# Which of the crystals of space group Imm2 that contain phosphorus has the wanted estimated Vickers hardness?

Using SevenNet-0 in SevenNet, we calculate the estimated Vickers hardness of 12 crystals of space group Imm2 that contain phosphorus one at a time until one reaches 3.0 GPa, within 0.1 GPa.

We already know the bulk modulus of each candidate from previous calculations. The values are as follows.

```
candidate   bulk modulus (GPa)
Al2In3P5                  65.5
Al2In3As4P                53.6
Ga5As4P                   62.4
In3As2P                   46.3
Al3As2P                   79.3
In3SbAsP                  42.5
AlGa3InP5                 72.4
In3Sb2P                   39.5
In3AsPN                   60.5
GaIn4As4P                 46.8
AlGaIn3P5                 64.6
In5AsP4                   54.8
```

The choice follows a trend seen in earlier results for crystals of space group Imm2 that contain phosphorus. Those with a higher bulk modulus mostly have a higher estimated Vickers hardness.

Our first choice, AlGaIn3P5, yields 4.3 GPa. The value is too high. Next comes GaIn4As4P, whose bulk modulus of 46.8 GPa is lower, and it gives 3.1 GPa. That value matches the target, 3.0 GPa, and the search ends after two runs.